Among 9 crystals of space group P-4m2, a crystal with an effective electron mass of 0.44 mₑ (tolerance 0.02 mₑ) is sought. Candidates are calculated one after the other with PBEsol using the unnamed plane-wave code. The table below lists the candidates together with their band gap, as obtained in earlier calculations.

```
candidate     band gap (eV)
Hf2NiPtGe2             0.38
CsTl3Sn2Cl12           2.35
HfSi3O8                4.78
ScTaO4                 2.56
Al3AgAs2Se2            1.00
Ga3CuP2Se2             0.44
Al3AuAs2Se2            0.45
Al3CuAs2Se2            0.92
CdPbTe2                0.50
```

The choice is guided by earlier results for crystals of space group P-4m2, in which the effective electron mass is mostly larger where the band gap is larger.

Starting with HfSi3O8, the result is 0.67 mₑ. As the value lies above the target, ScTaO4 is selected, having a smaller band gap of 2.56 eV. It gives 0.65 mₑ. The value exceeds the target. Next, Al3AgAs2Se2 is chosen for its smaller band gap (1.00 eV), and 0.12 mₑ is obtained. A straight line through the last two results puts the target at a band gap of about 1.94 eV. Of the remaining candidates, CsTl3Sn2Cl12 comes nearest (2.35 eV) and gives 0.45 mₑ. This is the crystal that was sought, and the search ends after four runs.